## Finding the share of Ge replaced by C that gives Si7Ge8Sn (F-43m) a chosen lattice parameter a

The aim is to find the share of Ge replaced by C that brings the lattice parameter a of Si7Ge8Sn (F-43m) to 11.267 Å within 0.100 Å. We calculate this with MACE-MPA-0 in MACE 0.3.16. We compute this quantity only at 0, 12.5, 87.5 and 100 %.

A first calculation at 12.5 % gives 11.039 Å. This lies below the target, and one point cannot show how the value changes, so a second run follows at 100 %. It gives 8.940 Å. Drawing a straight line through the two latest results places the target at about 3 %. At the nearest setting, 0 %, we find 11.289 Å. The result meets the tolerance, and no further runs are needed.

We summarize all of these runs below, in the order in which they were made.

| share replaced (%) | a (Å) |
|---|---|
| 12.5 | 11.039 |
| 100 | 8.940 |
| 0 | 11.289 |